Which of 9 crystals of three elements has a band gap of 1.73 eV, within 0.08 eV? We calculate the band gap for one candidate at a time. Each run uses rVV10 in VASP. The atomic positions and cells had already been relaxed with HSE06.

The following table gives the known mean atomic mass of every candidate.

| candidate | mean atomic mass (u) |
|---|---|
| Pb2TeSe (Pmmm) | 155 |
| Bi2SeO6 (Ccce) | 66 |
| AlGa2N3 (P3m1) | 35 |
| MgCd5S6 (Cm) | 65 |
| MgNiO3 (R-3) | 26 |
| Ag2SO3 (P2_1/c) | 49 |
| Mg5CdS6 (Cm) | 36 |
| Pb2TeSe (Pmmn) | 155 |
| Mg2CdS3 (Cc) | 43 |

Among crystals of three elements, a higher mean atomic mass mostly goes with a smaller band gap. This is known from earlier results. It guides the choice of candidates. We begin with MgCd5S6, which gives 1.18 eV. We are below the target. Next is Mg5CdS6, with a lower mean atomic mass of 36 u. Its result is 2.73 eV. A straight line through the last two results puts the target at a mean atomic mass of about 55 u. Of the remaining candidates, Ag2SO3 comes nearest, with 49 u. It gives 2.38 eV. Look at the range of mean atomic mass that the search points to. It runs from 49 u to 65 u. This range follows from the results so far and from the rule that guided the search. None of the remaining candidates lies in it. Of all crystals tried in the three runs, MgCd5S6 came nearest, at 1.18 eV. So the search ends without finding the wanted crystal.